### Mg2ZnCdSeS3 (Cm): in-plane stress against biaxial strain in the (001) plane

Question: at which biaxial strain in the (001) plane does the in-plane stress of Mg2ZnCdSeS3 (Cm) reach -1.352 GPa, within 0.100 GPa? Calculations with PBEsol+D3(BJ) in VASP 6.6.1 answer it. Calculations can be done at -2.4, -1.2, +1.2 and +2.4 % and at no other settings.

First run at +2.4 %: 1.151 GPa. The value so far is too high. Since more stretching needs more tensile stress, the next run uses +1.2 %, which gives 0.605 GPa. From the last two runs, a straight line points to about -3.1 %. Running at the nearest setting, -2.4 %, gives -1.409 GPa. This is within tolerance of the target, so the search ends.

In order of execution, the runs described above were:

```
strain (%)  in-plane stress (GPa)
2.4                         1.151
1.2                         0.605
-2.4                       -1.409
```